For TiSnSe4 (single layer), the biaxial strain in its plane is varied until the work function comes to 5.979 eV, within 0.009 eV. The calculations use PBE in CP2K. Runs are possible at 0, +0.8, +1.6 and +3.2 % only.

A first calculation at 0 % yields 5.801 eV. Too low at the extreme setting, so the next run moves inward. At +0.8 % the result is 5.859 eV.

A straight line through the last two runs reaches the target at about +2.46 %. The nearest available setting is +3.2 %, which gives 5.981 eV. This matches the target within tolerance. Three runs in total.

All runs from the text above, in order of execution, are collected in the table below.

<table>
<tr><th>strain (%)</th><th>work function (eV)</th></tr>
<tr><td>0</td><td>5.801</td></tr>
<tr><td>0.8</td><td>5.859</td></tr>
<tr><td>3.2</td><td>5.981</td></tr>
</table>